# Finding the thickness of a film with (110) faces that gives TiO2 (rutile) a chosen ionisation energy

I want to find the thickness of a film with (110) faces at which TiO2 (rutile) has an ionisation energy of 7.448 eV, within 0.009 eV. For this I use PBEsol in VASP 6.6.1. The runs I have available cover 6.5, 9.7, 13 and 16.2 Å and nothing in between.

At 6.5 Å I obtain 7.533 eV.

My first run used a setting at one end of the range, and the value came out too high. That leaves settings on one side only, so I try 13 Å next, which gives 7.423 eV.

With the target somewhere between the results at 6.5 Å and 13 Å, I choose 9.7 Å next. There I get 7.445 eV.

This is near enough to 7.448 eV, and the search is finished.